At what pressure is the lattice parameter c of FeB3N4 (P-6m2) equal to 12.582 Å, within 0.040 Å? GFN1-xTB calculations in tblite 0.8.0 give the answer. The search is limited to 0, 0.5, 1 and 1.5 GPa, as runs at other settings are not possible.

Starting at 0 GPa gives 13.347 Å. The current value is too high. It is known that pressure usually shortens the lattice parameters. This points to 0.5 GPa, and the run there gives 13.035 Å. A straight line through the last two runs reaches the target at about 1.23 GPa. The nearest available setting is 1 GPa, which gives 12.784 Å. A straight line through the two latest runs points to about 1.40 GPa. The run at 1.5 GPa, closest to it, gives 12.576 Å. This meets the target of 12.582 Å within the tolerance, and the search ends after four runs.